**Finding a crystal with a target effective electron mass among crystals that contain carbon**

This section describes a search among 11 crystals that contain carbon for an effective electron mass of 0.47 mₑ, within a tolerance of 0.02 mₑ. Each candidate was calculated in turn with r2SCAN as implemented in the unnamed plane-wave code. The following table lists the band gap of each candidate, taken from earlier calculations.

```
candidate,structure,band gap (eV)
Ge2CO6,C222,4.2
SnCO4,C2/m,2.1
YAlCO,P6_3mc,1.7
Sn2CO6,C2,2.0
MgZn2C3N6,C2/m,2.9
Cu2SeC2SN2,Pm,2.3
CsCN,Amm2,4.7
Si7SnC8,Pm,1.8
HfSi7C8,Pm,2.1
Si13C,R3,0.9
TiSiC2,P6_3mc,1.2
```

Earlier results for crystals that contain carbon show that those with a larger band gap mostly have a larger effective electron mass. We use this to guide the choice of candidates.

1. We started with Cu2SeC2SN2, which gives 1.73 mₑ.
2. This is above the target, so we turned to Si13C, whose band gap of 0.9 eV is smaller. Its result is 0.27 mₑ.
3. A straight line through the last two results puts the target at a band gap of about 1.1 eV. Of the candidates left, TiSiC2 comes nearest (1.2 eV), and it gives 0.41 mₑ.
4. A linear estimate from the last two results places the target near a band gap of 1.3 eV. The closest remaining candidate is YAlCO, at 1.7 eV, which gives 0.49 mₑ.

This crystal therefore meets the requirement, and no further candidates need to be calculated.